The question addressed here is what share of Cs replaced by K gives CsAu (CsCl type) a volume per atom of 32.62 Å³, allowing a deviation of 0.50 Å³. It is answered by calculations with r2SCAN in GPAW 26.7.0. Results can be obtained at 0, 25, 50, 75 and 100 %, but not at intermediate or further settings.

The value obtained at 100 %, the starting point, is 30.19 Å³. The value from the first run, taken at an end of the range, was too low. Since the search cannot go further in that direction, it proceeds to 50 %, where the value is 35.23 Å³.

According to a straight line through the last two values, the target should be met at roughly 76 %. The run at 75 %, the nearest setting available, gives 32.84 Å³. As this lies within the tolerance around the target value, 32.62 Å³, the search stops here after three runs.